Which of 9 crystals of three elements has a maximum zone-centre phonon frequency without LO shift of 553 cm⁻¹, to within 20 cm⁻¹? To answer this, the maximum zone-centre phonon frequency without LO shift is calculated candidate by candidate with MACE-MPA-0, using MACE.

Earlier calculations provide the mean nearest-neighbour distance for every candidate, and these values are collected in the table below.

```
candidate	structure	mean nearest-neighbour distance (Å)
Pb5Te4Se	R-3m	3.24
TiC3O8	C2/m	1.55
Y3Ga2N5	R-3m	2.32
Ta4Al11Ru	C222	2.67
Rb5AuSb2	R-3m	3.34
LuGaO3	I4/mcm	2.01
HfVO4	Pc	1.94
La2Se2S	P-6m2	2.92
Ni3RuSi4	Pm	2.33
```

For crystals of three elements, earlier results indicate that a larger mean nearest-neighbour distance mostly comes with a lower maximum zone-centre phonon frequency without LO shift, so the next candidate is picked accordingly. The search starts with HfVO4, whose maximum zone-centre phonon frequency without LO shift is calculated to be 657 cm⁻¹. This is too high, so the next candidate should have a larger mean nearest-neighbour distance. We choose LuGaO3, whose mean nearest-neighbour distance is 2.01 Å, and obtain 763 cm⁻¹. Against the expectation, the value for LuGaO3 lies further from the target, which shows that the mean nearest-neighbour distance does not determine the outcome by itself. We proceed with the search. To bring the value down toward the target, a crystal with a larger mean nearest-neighbour distance is chosen next: Y3Ga2N5, at 2.32 Å, which gives 567 cm⁻¹. After three runs, Y3Ga2N5 is found to meet the target of 553 cm⁻¹, with a value of 567 cm⁻¹.